Which of 8 crystals of space group P4/mmm has a Sommerfeld coefficient of 2.07 mJ/(K²·mol of atoms), within 0.05 mJ/(K²·mol of atoms)? Each candidate is calculated in turn. The calculations use PBEsol+DMFT in w2dynamics 1.1.5 on the bands of Quantum ESPRESSO 7.5. The structures used here come from an earlier relaxation with r2SCAN. DMFT describes the paramagnet at 600 K. For each candidate, the maximum instantaneous d-shell moment is known from previous calculations. The table collects these values.

```
candidate,max. instantaneous moment of a d shell (μB)
NbAl5Co4,1.7
In6Ni,0.9
VGa,1.8
MgTiPt2,1.6
YAl2Ni,1.0
TiAl2Ni,1.7
Ru2WMo,1.8
Ni5SiAs,1.0
```

Earlier results cover crystals of space group P4/mmm. In them, a larger Sommerfeld coefficient usually accompanies a larger maximum instantaneous d-shell moment. That trend guides which candidate comes next.

First candidate: MgTiPt2. The calculation gives 2.46 mJ/(K²·mol of atoms). The result is too high. Next comes YAl2Ni, with a smaller maximum instantaneous d-shell moment of 1.0 μB. Its value is 2.07 mJ/(K²·mol of atoms). This crystal is the one sought. The search ends.